# Biaxial strain in the (0001) plane needed for a chosen volume per atom in C (R-3m)

We look for the biaxial strain in the (0001) plane at which C (R-3m) has a volume per atom of 8.38 Å³. A deviation of up to 0.05 Å³ is accepted. Each run is an r2SCAN+rVV10 calculation with VASP 6.6.1. Only the settings -3.6, -2.4, -1.2 and 0 % are available for runs.

Run 1 is at 0 % and gives 8.72 Å³. The last result is too high. The relevant physics is that stretching a crystal usually gives it more volume. -1.2 % lies on the side this suggests. Its result is 8.48 Å³. The direction was right, but the step was too small. The next run is at -3.6 %, and it gives 8.02 Å³. The runs at -3.6 % and -1.2 % lie on either side of the target. A run at -2.4 %, between them, gives 8.25 Å³. None of the available settings hits the target of 8.38 Å³. It sits between the results for the adjacent settings -2.4 % and -1.2 %. Both are outside the tolerance. Of the two, -1.2 % is closer, with 8.48 Å³. Linear interpolation reaches the target at about -1.7 %.